Goal: a minimum direct gap of 1.54 eV, within 0.08 eV. Candidates: 11 crystals that contain gallium. Method: LDA in CP2K, one candidate per run. Relaxation of the structures was done earlier, with PBEsol. Known values of the mean atomic mass for all candidates:

```
candidate,mean atomic mass (u)
Y3Al2GaIn2N8 (Cm),46
NaGaO2 (R-3m),31
GaInO3 (R3c),47
ScAl2Ga3N6 (P3m1),33
Al6GaInN8 (Pm),29
YSc2Ga3N6 (P3m1),39
Al3Ga3In2N8 (Pm),39
VGaC2 (R3m),36
AlGa3In2P6 (Cm),54
Al3Ga2As3P2 (R3m),51
Al2GaB2N5 (Cm),22
```

The rule for crystals that contain gallium is simple. A higher mean atomic mass mostly comes with a smaller minimum direct gap. So mean atomic mass guides the search.

The first candidate is VGaC2. Its minimum direct gap comes out as 1.37 eV. The value is too low. A lower mean atomic mass should help, so we try NaGaO2 (31 u). It gives 3.26 eV. The result is above the target. We pick a crystal with a higher mean atomic mass. This is ScAl2Ga3N6, at 33 u. It gives 2.65 eV. Step back over the results. The rule and the values so far bound the mean atomic mass from 33 u to 36 u. No untried candidate fits inside these bounds. Best value reached: 1.37 eV, for VGaC2. Runs made in total: three runs.